### ThGeO4 (I4_1/a): the biaxial strain in the (001) plane at which a target birefringence is reached

For ThGeO4 (I4_1/a), the biaxial strain in the (001) plane is to be found at which the birefringence comes to -0.010, with a tolerance of 0.001. The runs are done with PBEsol in the unnamed code. No settings other than -1.5, -0.75, 0, +0.75 and +1.5 % are accessible for the runs.

At 0 %, a value of 0.004 is found in the first run. The result is too high, and the direction cannot be told from a single run. At +1.5 %, -0.010 is then found. This result is accepted, as it falls within the tolerance of the target. The search required two runs.